**Selecting crystals of space group R-3m by band gap**

Which of 8 crystals of space group R-3m has a band gap of 0.8 eV, within 0.1 eV? Candidates are calculated one after another with revPBE in Elk 10.4.9. The crystal structures had been relaxed with PBEsol before these calculations. Below, the candidates appear with their mean atomic mass, which is known in advance.

| candidate | mean atomic mass (u) |
|---|---|
| InCuO2 | 52.6 |
| GaP | 50.3 |
| CaMgS2 | 32.1 |
| CoAg | 83.4 |
| AuPd | 151.7 |
| AlAg | 67.4 |
| BaMgS2 | 56.4 |
| InAgSe2 | 95.2 |

For crystals of space group R-3m, earlier results show that the band gap is mostly smaller where the mean atomic mass is higher. This rule guides which candidate comes next. A first calculation, for InCuO2, yields 0.4 eV. The value is below the target. A candidate with a lower mean atomic mass, CaMgS2 at 32.1 u, gives 2.8 eV. Joining the two latest results by a straight line points to a mean atomic mass of roughly 49.2 u. GaP, with 50.3 u, is nearest among those left and yields 0.8 eV. This is the crystal the search was looking for, found after three runs.